A crystal with a target density of states near the Fermi level among films that contain titanium

I searched 11 films that contain titanium for a density of states near the Fermi level of 0.81 states/eV per atom, with a tolerance of 0.03 states/eV per atom, calculating one candidate at a time with PBEsol in GPAW 26.7.0. For each candidate, the mean nearest-neighbour distance is known from earlier calculations and is shown below.

| candidate | crystal structure | film | mean nearest-neighbour distance (Å) |
|---|---|---|---|
| TiGaSb(100) | Fdd2 | 6.6 Å | 2.67 |
| TiVSi4(010) | Amm2 | 5.2 Å | 2.47 |
| Ti2TaSi6(100) | – | 7 Å, Ta at the surface | 2.46 |
| TiWO4(001) | P2_1/c | 7.4 Å | 1.89 |
| TiRu2WGe2(001) | – | 12 Å, W at the surface | 2.58 |
| TiIrO4(010) | Cmmm | 12.9 Å | 1.94 |
| TiCuRu2(110) | P4/mmm | 6.5 Å | 2.52 |
| TiNb(100) | Cmmm | 6.4 Å | 2.73 |
| TiCuRu(001) | – | 9 Å, Ru at the surface | 2.49 |
| TiB(010) | Pnma | 7.6 Å | 2.02 |
| TiCu(001) | P4/nmm | 17.5 Å | 2.56 |

Among films that contain titanium, a larger mean nearest-neighbour distance has mostly gone with a higher density of states near the Fermi level in earlier results. I relied on that when picking candidates.

First I calculated TiCu(001) and got 0.94 states/eV per atom.

Since the value is too high, the next choice is Ti2TaSi6(100), whose mean nearest-neighbour distance is smaller at 2.46 Å. The result is 0.63 states/eV per atom.

A linear estimate from the last two results gives a mean nearest-neighbour distance of roughly 2.52 Å, so I went with TiCuRu2(110) (2.52 Å), the closest left, and got 1.16 states/eV per atom.

A straight line through the last two results puts the target at a mean nearest-neighbour distance of about 2.48 Å. Of the candidates left, TiVSi4(010) comes nearest with 2.47 Å, and it gives 0.74 states/eV per atom.

The value is too low, so TiCuRu(001) is tried next for its larger mean nearest-neighbour distance of 2.49 Å. It gives 0.81 states/eV per atom.

This crystal is the one I was searching for.